### Finding the thickness of a film with (001) faces that gives ZnS (P4_2/mnm) the minimum direct gap we want

Our task is to find the thickness of a film with (001) faces at which ZnS (P4_2/mnm) has a minimum direct gap of 2.447 eV, within 0.020 eV. We shall do this by running PBE calculations in GPAW. Note for beginners: the structures were not relaxed with the same method. That step was done beforehand with r2SCAN. Runs are possible at 3.8, 7.6, 11.4 and 15.2 Å, and at no other settings in between or beyond these.

Our first calculation is at 15.2 Å. The result is 2.399 eV. As the first run was made at an end of the range and fell short, there is just one direction left to explore. Trying 11.4 Å gives 2.457 eV. This lies within the tolerance, so the search is finished after two runs.